**Selecting from zinc-doped crystals that contain gallium by substitution energy**

The task is to find which of 12 zinc-doped crystals that contain gallium has a substitution energy of 0.59 eV, within 0.07 eV. The substitution energy is calculated for one candidate at a time, with PBEsol in the unnamed plane-wave code.

For each candidate, the change in volume per atom is already known from previous calculations. The table collects these values.

| candidate | crystal structure | defect | change in volume (%) |
|---|---|---|---|
| GaCuSe2 | P-4m2 | Zn-doped, cell of 32 atoms | −0.43 |
| ScGaCu2O4 | P-3m1 | Zn-doped, cell of 32 atoms | 0.75 |
| AlGaIn2N4 | P2_1 | Zn-doped, cell of 32 atoms | 0.28 |
| Ga2In6As7P | Pm | Zn-doped, cell of 32 atoms | −0.48 |
| BaGa2 | P4/nmm | Zn-doped, cell of 24 atoms | −0.39 |
| Ga3Sn | Cm | Zn-doped, cell of 32 atoms | −0.44 |
| Al2Ga2SbAs3 | Amm2 | Zn-doped, cell of 48 atoms | −0.31 |
| GaIn | CsCl type | Zn-doped, cell of 32 atoms | −0.44 |
| Ga2AgAsSe2 | I-4m2 | Zn-doped, cell of 30 atoms | −0.53 |
| GaAgSe2 | I-42d | Zn-doped, cell of 40 atoms | −0.35 |
| Al2Ga4P5N | C2 | Zn-doped, cell of 36 atoms | −0.13 |
| Sc3Ga2InN6 | Cm | Zn-doped, cell of 24 atoms | 0.49 |

The choice of candidates is guided by earlier results. For zinc-doped crystals that contain gallium, those with a larger change in volume per atom mostly have a higher substitution energy. The first candidate is Zn-doped GaIn. Its substitution energy comes out as 0.12 eV. Too low a value calls for a larger change in volume per atom. The next candidate is Zn-doped Al2Ga4P5N, at −0.13 %. The result is 1.57 eV. By a straight line through the last two points, the target lies near a change in volume per atom of −0.34 %. Of the candidates left, Zn-doped GaAgSe2 is closest, with −0.35 %. It yields 0.56 eV. The result matches the target of 0.59 eV within the tolerance. The search ends with this crystal.